Goal of this workflow: among 9 nitrogen-doped crystals, find one whose maximum gap near the Fermi level is within 0.1 eV of 2.5 eV. The candidates are calculated one at a time in the unnamed plane-wave code at the r2SCAN level.

Here is the change in volume per atom for each candidate, as found in earlier calculations.

| candidate | crystal structure | defect | change in volume (%) |
|---|---|---|---|
| LuScSi2O7 | C2 | N-doped, cell of 33 atoms | 0.887 |
| K2PtC2 | P-3m1 | N-doped, cell of 30 atoms | 0.171 |
| La2MgHfO6 | P2_1/c | N-doped, cell of 40 atoms | 0.476 |
| Al4SbAs2P | P-42m | N-doped, cell of 64 atoms | -1.965 |
| Na2SO4 | Fddd | N-doped, cell of 28 atoms | 1.185 |
| HfO2 | Pbca | N-doped, cell of 48 atoms | 0.322 |
| TiO2 | Pbcn | N-doped, cell of 24 atoms | 1.060 |
| Zr2HfTiO8 | P2 | N-doped, cell of 48 atoms | 0.451 |
| Ga3InP4 | Amm2 | N-doped, cell of 32 atoms | -3.129 |

In earlier results for nitrogen-doped crystals, the maximum gap near the Fermi level was mostly larger where the change in volume per atom was larger. We use that to pick the next candidate.

For N-doped Ga3InP4, the first candidate, we get 0.5 eV.

Below target. Going to a larger change in volume per atom, we calculate N-doped K2PtC2 (0.171 %) and get 0.9 eV.

We need to go up, so we try N-doped Na2SO4, whose change in volume per atom of 1.185 % is larger. The calculation gives 3.5 eV.

Drawing a straight line through the two latest results, we expect the target near a change in volume per atom of 0.795 %. The closest remaining candidate is N-doped LuScSi2O7 (0.887 %), which gives 2.5 eV.

That matches 2.5 eV within the tolerance, so this crystal is the one, found after four runs.